# Setting the static permittivity of CsCl (rock salt): a search over pressure

CsCl (rock salt): the pressure is sought at which the static permittivity equals 4.81 within 0.05. Runs use PBEsol in ABINIT. The available settings are limited to 0, 1.5, 3 and 6 GPa.

At 1.5 GPa the result is 5.24. This is above the target. To find which way to go, a second run follows at 6 GPa. It gives 4.66. The target lies between the results at 1.5 GPa and 6 GPa. Next run at 3 GPa, between the two: 4.92. No setting meets the tolerance. The target 4.81 lies between the results of the neighbouring settings 3 GPa and 6 GPa, but neither is close enough. The closest is 3 GPa, at 4.92. Linear interpolation between the two reaches the target at about 4.3 GPa.